# Tuning the mean nearest-neighbour distance of GeS2 (single layer) through the biaxial strain in its plane

The mean nearest-neighbour distance of GeS2 (single layer) should come to 2.2698 Å, within 0.0008 Å. The question is which biaxial strain in its plane achieves this, and SevenNet-l3i5 calculations in SevenNet 0.13.0 settle it. The calculations could be run only at -0.8, 0, +0.8 and +1.6 %.

The search begins at +0.8 %, which gives 2.2649 Å. The value stands too low at this point. Because stretching a crystal usually moves its atoms apart, the right move is clear. The search goes to +1.6 %. There it finds 2.2704 Å. It lies within the tolerance of the target. No further run is needed.